The task is to find which of 10 crystals of the CsCl type that contain hydrogen has a density of 6.80 g/cm³, within 0.30 g/cm³. For this, the density of one candidate after another is calculated with PBE, using VASP. For all candidates, the mean atomic mass is known in advance. It is given in the table below.

| candidate | mean atomic mass (u) |
|---|---|
| CsH | 67 |
| InH | 58 |
| TaH | 91 |
| SnH | 60 |
| BaH | 69 |
| ZnH | 33 |
| GaH | 35 |
| HgH | 101 |
| HfH | 90 |
| LaH | 70 |

From earlier results it is known that, for crystals of the CsCl type that contain hydrogen, the density is mostly higher when the mean atomic mass is higher. This rule, which is limited to crystals of the CsCl type that contain hydrogen, is followed here.

A value of 5.53 g/cm³ is obtained for ZnH, the first candidate.

A higher mean atomic mass should bring the value up, so GaH is chosen, with 35 u. Its result is 4.65 g/cm³.

The rule of thumb does not hold for GaH: its result has moved away from the target. Other factors besides mean atomic mass must play a part, and the search is continued. A higher mean atomic mass should bring the value up, so InH is chosen, with 58 u. Its result is 5.95 g/cm³.

A straight line through the last two results puts the target at a mean atomic mass of about 73 u. Of the remaining candidates, LaH comes nearest, with 70 u, and gives 6.70 g/cm³.

With this crystal the target is reached, so no further candidates need to be calculated.